One candidate at a time, SevenNet-0 calculations in SevenNet 0.13.0 give the mean nearest-neighbour distance of 9 crystals that contain oxygen, until one reaches 2.1340 Å within 0.0100 Å. Already known for every candidate is the mean atomic mass, listed here:

| candidate | mean atomic mass (u) |
|---|---|
| Ti2SnPbO6 (Fm-3m) | 51.76 |
| Sc2Zr2O7 (Fd-3m) | 34.94 |
| NbSbH2O6 (R-3) | 31.27 |
| ZnSiO3 (R32) | 28.29 |
| MgAlGa3CdO8 (R3m) | 35.78 |
| TiTaNb2O8 (Pm) | 45.22 |
| Li5TaO5 (C2/m) | 26.88 |
| LiCoO2 (R-3m) | 24.47 |
| ZnPd3O4 (Pm-3n) | 56.08 |

In crystals that contain oxygen, the mean nearest-neighbour distance is mostly larger when the mean atomic mass is higher, as earlier results show. The search uses this trend to pick candidates.

For LiCoO2, the first candidate, the result is 1.9815 Å. To raise the result, the search moves to a higher mean atomic mass, choosing Sc2Zr2O7 (34.94 u). Its result is 2.1292 Å. This crystal meets the target of 2.1340 Å, found after two runs.